The search covers 11 crystals that contain bromine, with a band gap of 4.1 eV, within 0.2 eV, as the aim. One candidate at a time is calculated with PBE+D3(BJ) in Quantum ESPRESSO. All structures used here had previously been relaxed with PBEsol.

Already known for each candidate is the mean atomic mass, listed as follows.

\begin{tabular}{lrr}
\hline
candidate & structure & mean atomic mass (u) \\
\hline
Li3Ag3I5Br & P3m1 & 88.24 \\
Cd2BiBr & P3m1 & 128.43 \\
Na2BrCl & P4/mmm & 40.33 \\
Cs2GePbBr6 & Fm-3m & 102.51 \\
Rb2SnBr6 & Fm-3m & 85.45 \\
MgHgSbBr & R3m & 106.64 \\
Li3Ag3BrF5 & P3m1 & 43.28 \\
Cs2InAuBr6 & P4/mmm & 105.70 \\
NaBr & rock salt & 51.45 \\
Cs2AuBiBr6 & P4/mmm & 115.12 \\
Na3BrCl2 & P-6m2 & 36.63 \\
\hline
\end{tabular}

Since earlier results for crystals that contain bromine mostly pair a higher mean atomic mass with a smaller band gap, the search is steered accordingly.

1. For Cd2BiBr, the first candidate, the band gap comes out as 0.0 eV.
2. The result is too low, which points to a lower mean atomic mass. The next candidate is therefore NaBr, with a mean atomic mass of 51.45 u, and it gives 4.2 eV.

This crystal matches the target, and the search ends here.